Here it is shown how the thickness of a film with (110) faces can be found at which the electron affinity of AlN (zinc blende) equals 3.31 eV to within 0.02 eV. Each run is a calculation with PBE in Quantum ESPRESSO. For this question, the settings at which runs can be carried out are 4.7, 6.2, 7.8 and 9.3 Å, and no others.

To begin with, a calculation is made at 7.8 Å. It gives 3.22 eV.
So far the value is too low. One run is not enough to show which way to go, so the calculation is repeated at 4.7 Å, giving 3.61 eV.
The results at 4.7 Å and 7.8 Å lie on either side of the target. The next run is therefore made at 6.2 Å, which lies between them, and 3.32 eV is obtained.
The target is therefore met within the tolerance, and the search ends here after three runs.